## Searching over thickness of a film with (11-20) faces for a target surface energy in NiPtRu2 (P3m1)

For NiPtRu2 (P3m1) I wanted the thickness of a film with (11-20) faces at which the surface energy reaches 2.576 J/m², within 0.002 J/m². I searched for it with PET-OMat-S calculations in UPET. The available settings are 4, 5.4, 6.7 and 8.1 Å. No runs are possible between or beyond these values.

My first run was at 4 Å. It gave 2.497 J/m².

Starting from the extreme setting gave a result below the target, so there was only one direction left to go. I moved to 6.7 Å, and the result was 2.576 J/m².

Since this lies within the tolerance, no further runs were needed. The search took two runs in total.